Matching a volume per atom specification within crystals that contain lanthanum

Target: a volume per atom of 36.424 Å³, within 0.700 Å³, among 11 crystals that contain lanthanum. Each candidate is calculated in turn with PBE in the unnamed code.

Listed below is the mean atomic mass of each candidate, known in advance.

```
candidate  structure  mean atomic mass (u)
LaTl3H6       P4/mmm                    76
La2HfO2        P-3m1                    98
La2HfO2       P6/mmm                    98
La3B2          Pm-3m                    88
LaRuPO        P4/nmm                    72
LaH           P4/mmm                    70
La2Re           R-3m                   155
LaNb2O2         Pmmm                    71
LaBe2           P3m1                    52
LaTe4           P4mm                   130
La2O3         P4/mmm                    65
```

For crystals that contain lanthanum, earlier results link a higher mean atomic mass to a larger volume per atom in most cases. The choice of candidates follows that trend. A first calculation for LaTl3H6 returns 16.894 Å³. Since the result falls short, La2Re is chosen for its higher mean atomic mass of 155 u. Result: 36.336 Å³. This is the crystal the search was looking for, so it ends here.